Which of 9 crystals that contain palladium has a transverse speed of sound of 2.68 km/s, within 0.05 km/s? We calculate the transverse speed of sound with PET-OMat-S in UPET, one candidate after another.

The table below collects the volume per atom of every candidate from earlier calculations.

```
candidate      structure  volume per atom (Å³)
Fe3Pd2            I4/mmm                  13.5
Co3Ni2Pd3           Pmm2                  12.7
MnCoPdPt5           Pmm2                  14.8
Na4NiPdAs4          C2/m                  22.2
CoPd3Pt4Si8           Pm                  14.8
NiPdPt2Ir4Si8         Cm                  14.5
NiPdTeSe            P3m1                  18.7
LaPd2Ge3          P6/mmm                  19.4
CuAg3Pd2Sn2           Pm                  17.5
```

For crystals that contain palladium, earlier results link a larger volume per atom to a mostly lower transverse speed of sound, and the search relies on this link.

1. The search starts at NiPdTeSe, whose transverse speed of sound is 1.40 km/s.
2. The value falls short of the target, so we move to Co3Ni2Pd3, whose volume per atom of 12.7 Å³ is smaller. It gives 2.66 km/s.

With this value within the tolerance, the search has found its crystal after two runs.